At which strain along [0001] under uniaxial stress does the mean nearest-neighbour distance of GaInSbP (R3m) reach 2.557 Å, within 0.001 Å? I answer this question with calculations using PBE+D3(BJ) in CP2K. Calculations are available only at the following settings: -2.4, -1.6, -0.8 and 0 %.

The run at 0 %, with which I began, gives 2.565 Å.

The search has so far produced a value that is too high. As stretching a crystal usually moves its atoms apart, the setting to try next is -1.6 %. Its result is 2.557 Å.

This lies within the tolerance of the target, so I end the search here, after two runs.